Calculations with r2SCAN in the unnamed code search 10 crystals that contain nickel for a volume per atom of 20.7 Å³, within 0.3 Å³, one candidate at a time.

The known mean atomic mass of the candidates is collected in the following table.

```
candidate	mean atomic mass (u)
Ni2CuPdSn4 (P2/m)	95.27
Ni3S4 (Fd-3m)	43.47
Ni5AuSn6 (R-3)	100.22
NiSiAs (half-Heusler)	53.90
Nb5VNi2 (P-4m2)	79.11
Al2Ni5Pt (I4/mmm)	67.81
Nb2CoNi2Si4 (P3m1)	52.72
Mn3AlNi4 (Im-3m)	53.32
NiSb2O6 (P-31m)	44.25
LuYNi2Sb2 (P-4m2)	104.13
```

Earlier results for crystals that contain nickel show that those with a higher mean atomic mass mostly have a larger volume per atom, and this guides the choice of the next candidate.

We begin with Ni2CuPdSn4 and obtain 18.2 Å³.

The result falls short of the target. We turn to a crystal with a higher mean atomic mass, LuYNi2Sb2 with 104.13 u, and obtain 20.6 Å³.

This crystal is the one the search looks for, so the search ends.